# Tuning the lattice parameter a of TaCo6W (P-6m2) by share of Co replaced by Pt

For TaCo6W (P-6m2) we search for the share of Co replaced by Pt that gives a lattice parameter a of 5.066 Å within 0.006 Å. Each run is a PBEsol calculation in VASP. The setup allows runs at 0, 5.56, 8.33 and 16.67 % and at nothing in between.

Starting point: 16.67 %, which gives 5.198 Å. With the first run at an end of the range and its value too high, there is just one side left to search. Next in line is 5.56 %, giving 5.107 Å. From the last two runs, a straight line predicts the target at roughly 0.6 %. The nearest setting on offer is 0 %. It yields 5.069 Å. This is close enough to the target of 5.066 Å, and the search stops after three runs.